## Which of the crystals of three elements reaches a target effective hole mass

We search among 16 crystals of three elements for one with an effective hole mass of 0.531 mₑ within 0.050 mₑ, computing one candidate at a time with r2SCAN in VASP. Earlier calculations give the band gap for every candidate, as the following table shows.

\begin{tabular}{lrr}
\hline
candidate & structure & band gap (eV) \\
\hline
Zn5Cd3O8 & Pm & 0.366 \\
Sc2Sn2O7 & Fd-3m & 3.567 \\
AlGa3Sb4 & Pmm2 & 0.676 \\
NaSbO2 & C2/c & 1.719 \\
Ca2MgTe3 & P-3m1 & 2.079 \\
Sr3SiO & Imma & 0.406 \\
CsTlBr3 & Fm-3m & 0.580 \\
Hf3Si5C8 & P-4 & 0.803 \\
Zr3HfSe8 & Amm2 & 0.711 \\
Zn3Te2S & Cmc2\_1 & 2.057 \\
MnSO4 & Cmcm & 2.703 \\
CaZn5O6 & P3m1 & 1.240 \\
KAgCl2 & P-3m1 & 3.166 \\
Ca3SeS2 & P-3m1 & 2.575 \\
Sc2GaN3 & Immm & 1.259 \\
Si5SnC6 & P31m & 2.807 \\
\hline
\end{tabular}

Earlier results indicate that, among crystals of three elements, the effective hole mass is mostly larger when the band gap is larger. We let this guide the search. The first candidate is Si5SnC6, and its effective hole mass comes out as 0.637 mₑ. Since the result is too high, we go to a smaller band gap: Ca3SeS2, at 2.575 eV, gives 0.535 mₑ. With its value inside the tolerance around the target of 0.531 mₑ, this crystal completes the search after two runs.